Tuning the band gap of Si2GeC3 (P6_3mc) through the biaxial strain in the (11-20) plane

Using GPAW 26.7.0 at the LDA+SOC level, I search for the biaxial strain in the (11-20) plane that brings the band gap of Si2GeC3 (P6_3mc) to 1.777 eV, with a tolerance of 0.020 eV. Before these calculations, I relaxed the crystal structures with a different method, PBE. Calculations were feasible at -2.4, -1.6, -0.8 and 0 % and at no other setting.

At 0 %, the first calculation yields 1.877 eV.

I began at an extreme of the setting range and obtained a value above the target. That left settings on one side only, and I continued with −1.6 %, which yielded 1.673 eV.

A linear estimate from the last two points gives about −0.78 %. I therefore run at −0.8 %, the nearest available setting, and get 1.788 eV.

This is close enough to 1.777 eV to meet the tolerance, and I stopped there.